### Finding the right strain along the line at right angles to a shortest lattice vector under uniaxial stress for a chosen minimum direct gap in GaInSeS (single layer)

At which strain along the line at right angles to a shortest lattice vector under uniaxial stress does the minimum direct gap of GaInSeS (single layer) reach 1.755 eV, within 0.010 eV? Calculations with r2SCAN in VASP can answer this. These calculations start from structures that were already relaxed with PBE. Runs were possible at a fixed set of settings only. These were 0, +1.2, +2.4 and +4.8 %.

A first calculation at +2.4 % gives 1.647 eV. This falls short of the target. A single run cannot show the trend, so we test 0 %. It gives 1.755 eV. This is close enough. At 0 %, the value is 1.755 eV. The search took two runs.